We have 11 crystals that contain magnesium. We want one with a maximum zone-centre phonon frequency without LO shift of 498.22 cm⁻¹, give or take 20.00 cm⁻¹. Each candidate is calculated in turn, using SevenNet-l3i5 in SevenNet 0.13.0. We already know the bulk modulus of every candidate from earlier calculations. Here they are.

| candidate | bulk modulus (GPa) |
|---|---|
| MgHfO3 (Cm) | 164.1 |
| Mg2TiGeO6 (C2/m) | 154.6 |
| MgCdPb2N4 (I-4) | 100.8 |
| MgZn5O6 (Cm) | 127.5 |
| MgZn7Te8 (Pm) | 42.7 |
| MgZn13 (Fm-3c) | 67.8 |
| MgGeAs2 (Pna2_1) | 55.2 |
| MgSnP2 (P3m1) | 49.1 |
| MgCd2Hg3S6 (P3m1) | 50.0 |
| Mg6Te4SeS (P3) | 35.3 |
| Mg2Hf3O8 (P6_3mc) | 125.6 |

Among crystals that contain magnesium, a higher bulk modulus mostly goes with a higher maximum zone-centre phonon frequency without LO shift. This guides our choice.

Candidate one is Mg6Te4SeS, with a result of 305.32 cm⁻¹.

To bring the value up, the next candidate has a higher bulk modulus: MgCdPb2N4 (100.8 GPa). The result is 490.69 cm⁻¹.

This crystal meets the target, 498.22 cm⁻¹, and we stop after two runs.